Finding the biaxial strain in the (001) plane that gives MoO3 (P2_1/m) a chosen band gap

We seek the biaxial strain in the (001) plane at which MoO3 (P2_1/m) has a band gap of 1.98 eV, to within 0.04 eV. The answer comes from rVV10 calculations run in the unnamed plane-wave code. No settings other than 0, +1.5, +3 and +4.5 % can be run.

The search begins at 0 %, which yields 1.86 eV. The first run used an extreme setting, and its value was too low. Only settings on one side therefore remain. The next run uses +3 %. It gives 2.22 eV.

A straight line through the last two runs reaches the target at about +1.0 %. The nearest available setting is +1.5 %, which gives 2.05 eV. The settings 0 % and +1.5 % are neighbours, and their results enclose the target of 1.98 eV. Both fall outside the tolerance. Of the two, +1.5 % is closer, with 2.05 eV. The target would be reached at about +0.9 % on a straight line between them.